### Finding the thickness of a film with (010) faces at which KClO3 (P2_1/m) reaches a target mean nearest-neighbour distance

The question is at which thickness of a film with (010) faces the mean nearest-neighbour distance of KClO3 (P2_1/m) reaches 1.739 Å, within 0.001 Å. This can be answered with calculations using PET-MAD-S 1.6 in UPET. Of all the settings one might want, only 8.4, 11.2, 14 and 16.8 Å can actually be computed.

At 11.2 Å the result is 1.733 Å. The result falls short of the target, but one point gives no direction. A run at 8.4 Å gives 1.728 Å. The last step went the wrong way, so the next run is at 14 Å, on the other side. It gives 1.736 Å. That moved in the right direction but not far enough. Going further, to 16.8 Å, gives 1.739 Å. That is within tolerance of the target, so the search stops here.

The full list of runs, in the order they were carried out, is below.

```
thickness (Å)  mean nearest-neighbour distance (Å)
11.2                                         1.733
8.4                                          1.728
14                                           1.736
16.8                                         1.739
```